Search over strain along [0001] under uniaxial stress for a chosen density of SiO2 (P3_121)

The question here is which strain along [0001] under uniaxial stress brings the density of SiO2 (P3_121) to 2.50 g/cm³, within 0.01 g/cm³. I ran PBEsol in VASP 6.6.1 to find it. The available runs cover 0, +1.2, +2.4 and +3.6 % and nothing in between.

The first run, at 0 %, gives 2.58 g/cm³. At this point the value was too high, and it is known that stretching a crystal usually lowers its density. Following that, I tried +2.4 %, which gave 2.52 g/cm³.

A linear estimate gives about +3.2 %. The nearest available setting is +3.6 %, and there the value is 2.49 g/cm³. This lies close enough to the target of 2.50 g/cm³, and I stopped after three runs.